### Mean nearest-neighbour distance of Mg3CuCl8 (single layer) as a function of biaxial strain in its plane

To locate the biaxial strain in its plane that brings the mean nearest-neighbour distance of Mg3CuCl8 (single layer) to 2.491 Å (tolerance 0.002 Å), we carried out a series of SevenNet-l3i5 calculations with SevenNet. Calculations are available only at the following settings: -0.8, 0, +0.8 and +1.6 %.

At +0.8 %, the calculation gives 2.502 Å. Because stretching a crystal usually moves its atoms apart, a value that is too high indicates on which side the target lies. The next run was therefore made at -0.8 % and yielded 2.486 Å.

Drawing a straight line through the two most recent runs gives an estimate of about -0.30 %. The nearest setting available is 0 %, which yields 2.494 Å. Although the target of 2.491 Å is bracketed by the results at the adjacent settings -0.8 % and 0 %, neither result lies within the tolerance. Of the two, 0 % comes closest, giving 2.494 Å. Interpolating linearly between them places the target near -0.30 %.

For reference, all calculations are collected below in the sequence in which they were carried out.

```
strain (%)	mean nearest-neighbour distance (Å)
0.8	2.502
-0.8	2.486
0	2.494
```